# Finding the pressure that gives Al (fcc) the wanted mean nearest-neighbour distance

We want the pressure at which Al (fcc) has a mean nearest-neighbour distance of 2.79 Å, to within 0.01 Å. To find it we run SevenNet-l3i5 in SevenNet at several settings. Only 0, 3, 6 and 9 GPa are available as settings for a run.

The first run, at 0 GPa, gives 2.86 Å.
The value so far is too high. Since pressure usually brings the atoms closer together, the next setting to try is 6 GPa, which gives 2.79 Å.
That meets the target of 2.79 Å within the tolerance, so no further runs are needed.